Which of the crystals that contain aluminium has the required effective electron mass?

We are given 12 crystals that contain aluminium and wish to find one whose effective electron mass lies within 0.01 mₑ of 0.43 mₑ. The effective electron mass is computed for a single candidate at a time, with MVS in VASP. It should be borne in mind that the atomic positions and cell shapes come from a prior relaxation with r2SCAN. The table below gives the band gap of each candidate, taken from earlier calculations.

\begin{tabular}{lr}
\hline
candidate & band gap (eV) \\
\hline
AlGaAg2S4 (I-42m) & 2.07 \\
Al2Ga2SbAs3 (Amm2) & 1.31 \\
Be2AlCuS4 (I-42m) & 2.80 \\
ZnAlAsSe (R3m) & 2.74 \\
Al2Cu2TeS3 (C2) & 1.87 \\
AlCdNO (Pmc2\_1) & 1.43 \\
Al3AsPN (Imm2) & 1.23 \\
CaAlNO (Pmc2\_1) & 2.61 \\
AlHgAsSe (R3m) & 1.69 \\
Al2InAsP2 (P3m1) & 1.99 \\
Al2BAsP2 (P3m1) & 1.15 \\
AlInO3 (R3c) & 3.55 \\
\hline
\end{tabular}

Earlier results for crystals that contain aluminium show that those with a larger band gap mostly have a larger effective electron mass. We use this to guide the choice. The first candidate is Al2Cu2TeS3, whose effective electron mass comes out at 0.32 mₑ. Since the value is too low, we choose Be2AlCuS4, with a larger band gap of 2.80 eV, and obtain 0.43 mₑ. With this result we have found the crystal sought, and the search ends.